At what biaxial strain in the (0001) plane does the maximum zone-centre phonon frequency without LO shift of SiGe (P3m1) come to 458.6 cm⁻¹, within 0.9 cm⁻¹? To answer this, we carried out PBEsol calculations with VASP. Runs could be performed only at 0, +1, +2 and +3 %.

Starting at +1 %, we obtain 471.4 cm⁻¹. This is too high, and a single run does not show in which direction to move, so a second run was made at +2 %. It gives 467.5 cm⁻¹. The last step helped but was not large enough. A run further on, at +3 %, gives 459.1 cm⁻¹. The result falls within the tolerance, which completes the search after three runs.